Determination of the biaxial strain in the (010) plane at which NiRuGe2 (P2_1) attains a prescribed density

At which biaxial strain in the (010) plane does the density of NiRuGe2 (P2_1) come to 9.02 g/cm³, within 0.02 g/cm³? Calculations with PBE, carried out in VASP, are used to answer this. Only the settings -3, -1.5, 0, +1.5 and +3 % are available for the runs.

The first run, at -3 %, gives 9.33 g/cm³. With the value too high, the choice of the next setting follows from physics: stretching a crystal usually lowers its density. The run at -1.5 % gives 9.27 g/cm³. The straight line through the two most recent results meets the target at roughly +4.7 %. At +3 %, the nearest setting available, the result is 8.88 g/cm³. Taking the last two runs and assuming a straight line, the target is expected near +1.4 %. The nearest possible setting is +1.5 %, and it gives 9.03 g/cm³. This lies within the tolerance of the target value, and no further runs are needed.